This entry records a search among 15 crystals that contain cadmium for one with a band gap of 2.010 eV, to within 0.080 eV. Candidates are calculated one after another using r2SCAN in VASP.

The table below lists the mean nearest-neighbour distance of the candidates, taken from previous calculations.

```
candidate           mean nearest-neighbour distance (Å)
CdSe (zinc blende)                                2.658
CdTe (P3_121)                                     2.870
CsCdI2Br (P4/mmm)                                 3.127
CdPb (P4/mmm)                                     3.334
Mg3Zn2Cd4Se9 (Cm)                                 2.531
Mg2BeCd2HgS6 (Pm)                                 2.357
MgCdO2 (R-3m)                                     2.192
MgCd2Se3 (Cmc2_1)                                 2.599
Cs2CdSe2O6 (R-3m)                                 2.044
Cd5CuO6 (P31m)                                    2.093
GaCd2AgS4 (Pmn2_1)                                2.380
MgCd7Si4 (P-43m)                                  2.762
Li2CdSb (Heusler)                                 2.936
CdSe (NiAs type)                                  2.858
ZnCd2Se3 (I-4m2)                                  2.564
```

Previous results for crystals that contain cadmium point to an opposing tendency, namely that a larger mean nearest-neighbour distance mostly accompanies a smaller band gap. This informs the choice.

For CdSe (zinc blende), the first candidate, the calculation gave 1.024 eV.

The result falls short of the target. The next candidate is therefore Mg2BeCd2HgS6, whose mean nearest-neighbour distance is smaller at 2.357 Å. Its result was 2.079 eV.

The result matches the target of 2.010 eV, so this is the crystal that was looked for. The search took two runs.